The density of BaSrRu2O6 (Amm2) depends on the biaxial strain in the (100) plane. Target: 6.722 g/cm³, tolerance 0.010 g/cm³. Each run is a PBE calculation in Quantum ESPRESSO. Results can be obtained only for -1.5, -0.75, 0, +0.75 and +1.5 %.

Start at 0 %. Result: 6.684 g/cm³.
The last result was too low. The next step follows because stretching a crystal usually lowers its density. It is -0.75 %, which gives 6.755 g/cm³.
The target 6.722 g/cm³ sits between the results for -0.75 % and 0 %. These settings are neighbours, and no setting lies between them. Neither result is within the tolerance. Best result: 6.755 g/cm³, from -0.75 %. Estimated crossing point on a straight line: about -0.40 %.